**Finding the pressure that gives ZnSiPbS4 (R3m) a prescribed density**

The density of ZnSiPbS4 (R3m) is to be brought to 5.11 g/cm³, with a tolerance of 0.03 g/cm³, by varying the pressure. All values are obtained from PBE+D3(BJ) calculations in VASP 6.6.1. The settings at which a calculation may be performed are restricted to 0, 1.5, 3, 4.5 and 6 GPa.

The search is begun at 0 GPa, where 4.58 g/cm³ is found. It is known that pressure raises the density. With the current value too low, the setting is therefore moved to 1.5 GPa, and 4.80 g/cm³ is obtained.

Drawing a straight line through the two most recent results places the target at about 3.6 GPa. The calculation is carried out at 3 GPa, the setting closest to this, giving 4.97 g/cm³. A straight-line estimate from the last two runs gives approximately 4.2 GPa. The nearest possible setting, 4.5 GPa, is taken, and a value of 5.11 g/cm³ results. Since this lies within the tolerance, no further run is needed.